Among 12 crystals of three elements, which one has a mean nearest-neighbour distance of 2.166 Å, within 0.040 Å? To answer this, we calculate the mean nearest-neighbour distance with PET-OMat-S in UPET 0.3.1, one candidate after another. We already know the mean atomic mass of all candidates. It is listed below.

```
candidate,structure,mean atomic mass (u)
MnNi2Pt3,P2/m,126.3
V3Ga2N,P4_132,51.0
GaInO3,Pnma,46.5
GdInN2,R-3m,75.0
Hf3CN2,C2/m,95.9
HfSn3O8,Cm,55.2
TiAl2Ru3,P-3m1,67.5
In4PN3,P-43m,66.5
TlBiS2,R-3m,119.4
NaAuSe,P4/nmm,99.6
CdPbSe2,P6_3mc,119.4
Si3Ge5C4,Pm,41.3
```

We draw on earlier results for crystals of three elements. In these, a higher mean atomic mass usually comes with a larger mean nearest-neighbour distance. The search is guided accordingly. The search starts with TlBiS2, which gives 2.952 Å. The result lies above the target. We therefore turn to a crystal with a lower mean atomic mass: V3Ga2N, at 51.0 u. Its value is 2.189 Å. The result matches the target of 2.166 Å. This crystal is the one sought.